**Determination of the biaxial strain in the (001) plane at which SiGe2Sn (Cm) attains a specified volume per atom**

This record addresses the following question: at which biaxial strain in the (001) plane does the volume per atom of SiGe2Sn (Cm) reach 25.989 Å³, within 0.050 Å³? The answer is determined by calculations with PET-OMat-S in UPET 0.3.1. Calculations are available only at the following settings: -1, 0, +1 and +2 %.

Starting at +2 %, the value obtained is 26.319 Å³. As stretching a crystal usually gives it more volume, and the value obtained so far was too high, the search continued with 0 %. The result was 25.602 Å³. A straight line through the last two runs reaches the target at about +1.1 %. The nearest available setting is +1 %, which gives 25.964 Å³. This is within the tolerance, and the search ends here.